The task is to find which of 12 crystals of space group I4/mmm that contain iron has a mean nearest-neighbour distance of 2.42 Å, within 0.01 Å. The mean nearest-neighbour distance is computed with r2SCAN in VASP, one candidate at a time.

The table below gives the known mean atomic mass of each candidate.

| candidate | mean atomic mass (u) |
|---|---|
| SrFe2As2 | 69.8 |
| FeNi3 | 58.0 |
| CaFe2As2 | 60.3 |
| KFe2As2 | 60.1 |
| Fe12CoNiPt2 | 73.6 |
| TiGa5Fe2 | 63.5 |
| Fe2Ni | 56.8 |
| SrFe2P2 | 52.3 |
| Fe | 55.8 |
| LaFe2Ge2 | 79.2 |
| Ba2FeF6 | 49.4 |
| BaFe2As2 | 79.8 |

For crystals of space group I4/mmm that contain iron, previous results indicate that the mean nearest-neighbour distance mostly rises with the mean atomic mass: a higher mean atomic mass tends to mean a larger mean nearest-neighbour distance. The choice of candidate follows this trend. First up is KFe2As2, with a calculated mean nearest-neighbour distance of 2.58 Å. Since the value is too high, the next choice is Ba2FeF6, whose mean atomic mass of 49.4 u is lower. It yields 2.27 Å. The last two results, joined by a straight line, indicate a mean atomic mass of about 54.6 u. The next candidate is therefore Fe, whose mean atomic mass of 55.8 u is closest, and the calculation gives 2.42 Å. That meets the requirement, and this crystal is the one the search was after. The search took three runs.